The question is at which strain along a shortest lattice vector under uniaxial stress the band gap of AgBiCl4 (single layer) comes to 1.42 eV, within 0.01 eV. It is settled by PBEsol calculations run in VASP. Calculations are available at 0, +1, +2 and +4 % and at no other settings.

Starting at +2 %: 1.52 eV. The result lies above the target, so a second run at +4 % is needed to find the direction. It gives 1.42 eV. Target reached within the tolerance after two runs, so no further runs are needed.